Target maximum atomic spin moment in films with (10-10) faces

We look for a maximum atomic spin moment of 1.419 μB, within 0.100 μB, among 14 films with (10-10) faces. Each candidate gets its own PBE calculation in VASP 6.6.1. We start from earlier calculations of the density of states near the Fermi level. The table gives it for every candidate.

```
candidate           crystal structure                     film  DOS within 0.2 eV of the Fermi level (states/eV per atom)
Hf2CrN3(10-10)                  P-3m1                    8.2 Å                                                       0.37
Mn3Bi2As(10-10)                     –  11 Å, As at the surface                                                       0.48
Fe2Si(10-10)                    P-3m1                   10.2 Å                                                       0.71
Cr3Ge3Te4S2(10-10)                  –   11 Å, S at the surface                                                       0.35
Co3Mo(10-10)                 P6_3/mmc                   13.3 Å                                                       0.84
MnNiTe2(10-10)                  P-3m1                   10.5 Å                                                       0.57
Ti3SeS2(10-10)                      –   8 Å, Se at the surface                                                       0.91
TaCo2(10-10)                 P6_3/mmc                    8.3 Å                                                       1.49
Ti4Ag(10-10)                        –  13 Å, Ag at the surface                                                       1.03
Co4Ru(10-10)                        –  11 Å, Ru at the surface                                                       1.17
CoAg(10-10)                      R-3m                    6.3 Å                                                       1.17
ZnCo(10-10)                 NiAs type                    6.8 Å                                                       0.91
Co2Rh(10-10)                CdI2 type                   11.3 Å                                                       1.30
FePt(10-10)                      R-3m                    6.3 Å                                                       0.99
```

For films with (10-10) faces, density of states near the Fermi level and maximum atomic spin moment mostly move in opposite directions in earlier results. A higher density of states near the Fermi level thus points to a smaller maximum atomic spin moment. This rule is limited to films with (10-10) faces.

For the first candidate, Cr3Ge3Te4S2(10-10), the maximum atomic spin moment is 3.689 μB.

This is too high. The next candidate should have a higher density of states near the Fermi level. Ti4Ag(10-10), at 1.03 states/eV per atom, gives 0.669 μB.

A straight line through the last two results puts the target at a density of states near the Fermi level of about 0.86 states/eV per atom. Of the remaining candidates, Co3Mo(10-10) comes nearest, at 0.84 states/eV per atom. It gives 1.402 μB.

Its result meets the target of 1.419 μB. This crystal is the answer.